## Mg5In (P-62m): setting the uniaxial stress by changing the strain along [0001] under uniaxial stress

At which strain along [0001] under uniaxial stress does the uniaxial stress of Mg5In (P-62m) reach −0.499 GPa, within 0.050 GPa? Calculations with LDA in CP2K answer this. Only the values -1.5, -0.75, +0.75 and +1.5 % can be sampled in the calculations.

The search begins at −0.75 %, which gives −0.223 GPa. The value is too high at this point. We moved to −1.5 %, since more stretching needs more tensile stress. The new value is −0.497 GPa. The result is within the tolerance, so the search stops. In total we made two runs.